Selecting among crystals that contain zirconium by bulk modulus

The question is which of 11 crystals that contain zirconium has a bulk modulus of 64 GPa, within 7 GPa. The bulk modulus is calculated with r2SCAN+D3(BJ) in the unnamed plane-wave code, for one candidate at a time. Earlier calculations give the volume per atom for every candidate. They are listed below.

<table>
<tr><th>candidate</th><th>volume per atom (Å³)</th></tr>
<tr><td>ZrHfTiGeO8 (P2)</td><td>12.43</td></tr>
<tr><td>ZrSe2 (I4_1/amd)</td><td>26.23</td></tr>
<tr><td>ZrHf2Se2S4 (C2/m)</td><td>23.57</td></tr>
<tr><td>ZrTe2 (Pa-3)</td><td>30.09</td></tr>
<tr><td>ZrTeSe (P-3m1)</td><td>28.14</td></tr>
<tr><td>ZrSe2 (CdI2 type)</td><td>25.53</td></tr>
<tr><td>ZrSe2 (P2_1/c)</td><td>23.23</td></tr>
<tr><td>ZrGeO4 (Cmmm)</td><td>11.04</td></tr>
<tr><td>ZrHf2Se5S (Cm)</td><td>24.90</td></tr>
<tr><td>ZrSe2 (Pca2_1)</td><td>22.96</td></tr>
<tr><td>ZrHf2Te2S4 (C2/m)</td><td>26.23</td></tr>
</table>

Earlier results for crystals that contain zirconium show that those with a larger volume per atom mostly have a lower bulk modulus. This guides the choice.

First, ZrHf2Se2S4 is calculated. The result is 36 GPa. This is too low. So the next candidate should have a smaller volume per atom. It is ZrSe2 (Pca2_1), with a volume per atom of 22.96 Å³. It gives 81 GPa. Since this is too high, ZrSe2 (P2_1/c) is chosen next. Its volume per atom, 23.23 Å³, is larger. It gives 60 GPa. So this crystal meets the target of 64 GPa. The search stops.